Finding the biaxial strain in the (100) plane that gives Y2Si2O7 (C2/m) a chosen volume per atom

The biaxial strain in the (100) plane is varied until the volume per atom of Y2Si2O7 (C2/m), calculated with MACE-MPA-0+D3(BJ) in MACE, lies within 0.03 Å³ of 13.34 Å³. The choice is limited to -1.6, -0.8, 0, +0.8 and +1.6 %, since runs are possible only there.

The first run, at 0 %, gives 13.21 Å³. +1.6 % comes next and gives 13.46 Å³. It was chosen because the value so far is too low and stretching a crystal usually gives it more volume. The last two runs, joined by a straight line, point to about +0.83 %. At +0.8 %, the nearest available setting, the value is 13.34 Å³. The result is within the tolerance, and no further run is needed.